One of 15 films that contain germanium is to be identified whose ionisation energy comes to 8.418 eV, within 0.200 eV. The candidates are calculated in turn with PBEsol in VASP 6.6.1.

Values of the mean nearest-neighbour distance are available for every candidate from prior calculations. They are given in the table.

| candidate | crystal structure | film | mean nearest-neighbour distance (Å) |
|---|---|---|---|
| GeTe(11-20) | R3m | 10.4 Å | 2.72 |
| ZnGeN2(11-20) | P3m1 | 7.9 Å | 1.85 |
| Ge4SnTe4Se(11-20) | R3m | 4.2 Å | 2.71 |
| GeSnTeSe(11-20) | R3m | 8.4 Å | 2.68 |
| Mg2Ge(111) | antifluorite | 3.7 Å | 2.71 |
| GeSnS2(010) | Cm | 7.8 Å | 2.49 |
| Si2Ge2SnC(100) | Imm2 | 3.8 Å | 2.05 |
| TiGeO4(100) | Pmn2_1 | 7.3 Å | 1.81 |
| SiGeO4(010) | Pmn2_1 | 8.7 Å | 1.79 |
| GeS(11-20) | R3m | 5.6 Å | 2.34 |
| Si4GeC(010) | Cm | 3.6 Å | 1.98 |
| Ge2BiSbTe5(010) | Cm | 6.1 Å | 2.76 |
| GeO2(100) | rutile | 6.6 Å | 1.85 |
| GeTe2O6(010) | P2_1/c | 10.3 Å | 1.90 |
| Li2GePbS4(100) | I-42m | 6.5 Å | 2.35 |

Within films that contain germanium, those with a larger mean nearest-neighbour distance have in earlier results mostly shown a lower ionisation energy. The next candidate is chosen with this in mind.

For GeTe2O6(010), the first candidate, the calculation gives 6.864 eV.

The result falls short of the target. The next candidate is therefore SiGeO4(010), whose mean nearest-neighbour distance is smaller at 1.79 Å. Its result is 8.398 eV.

This crystal is therefore the one sought, and the search ends.